Search among films that contain lanthanum for a target ionisation energy

Which of 14 films that contain lanthanum reaches an ionisation energy of 9.29 eV? A deviation of up to 0.10 eV is accepted. The candidates are calculated one after the other, using HSE06@PBE in GPAW. Each crystal structure was first relaxed with r2SCAN. The present values were calculated afterwards. The band gap of each candidate is known from earlier calculations. The values are listed below.

```
candidate        crystal structure    film  band gap (eV)
LaCl3(0001)                 P6_3/m   4.4 Å          7.225
LaOF(0001)                    R-3m   6.7 Å          5.799
LaTaSiGeO8(100)              I-4m2   6.9 Å          4.824
LaTaO4(010)                   P2/c  17.0 Å          5.911
NaLaO2(11-20)                 R-3m   7.2 Å          3.754
LaSO(110)                     Cmce   5.4 Å          3.243
LaYO3(10-10)                   R32   3.5 Å          4.581
La2SO2(11-20)                P-3m1   6.0 Å          3.353
LaLuO3(11-20)                 P3m1   7.5 Å          4.333
LaCO(010)                     C2/m   5.9 Å          4.306
LaHS(100)                   P4/nmm   4.1 Å          3.671
LaAsTe(010)                   Pnma   8.3 Å          1.336
La2O3(0001)                  P-3m1   6.0 Å          5.374
CaLaAlO4(100)                 I4mm   5.6 Å          3.407
```

Among films that contain lanthanum, a larger band gap mostly goes with a higher ionisation energy. Earlier results show this. The search uses it as a guide.

1. The first calculation is for LaOF(0001). The result is 6.70 eV.
2. The result falls short. The search moves to a larger band gap. The candidate is LaCl3(0001), at 7.225 eV. The result is 9.25 eV.

This is the crystal looked for. The search concludes.